### Search across crystals of space group R-3m for a given longitudinal speed of sound

This workflow searches 12 crystals of space group R-3m for a longitudinal speed of sound of 4.86 km/s, accepting results within 0.20 km/s. Each candidate is calculated in turn with PET-MAD-S 1.6+D3(BJ) in UPET.

Below, the candidates are listed together with their mean atomic mass, which is known beforehand.

```
candidate   mean atomic mass (u)
KCoO2                         33
Li5Br2Cl3                     30
Sc2Al2GaN5                    28
Hf3Si3N8                      52
NaBiF4                        51
Zr3Si3N8                      34
CsYF4                         50
RbYF4                         42
YSc3Al4N8                     28
AgBiF4                        65
YSc2InN4                      44
YSc2Al2N5                     30
```

The choice of candidate is guided by earlier results for crystals of space group R-3m: in these, the mean atomic mass and longitudinal speed of sound mostly move in opposite directions, so a higher mean atomic mass points to a lower longitudinal speed of sound.

The search starts with NaBiF4. Its longitudinal speed of sound comes out at 3.75 km/s.

Too low. The next choice is RbYF4, whose mean atomic mass of 42 u is lower, and it yields 4.81 km/s.

This is the crystal the search was looking for, so it ends here.